Using GPAW 26.7.0 with PBE, we search for the biaxial strain in the (0001) plane giving AlSb (wurtzite) a volume per atom of 29.783 Å³, within 0.040 Å³. We can run at -0.5, 0, +0.5 and +1 % only.

We start at 0 % and obtain 30.041 Å³. The value so far is too high. Since stretching a crystal usually gives it more volume, the next run uses -0.5 %, which gives 29.808 Å³. The target of 29.783 Å³ is thus met within the tolerance after two runs.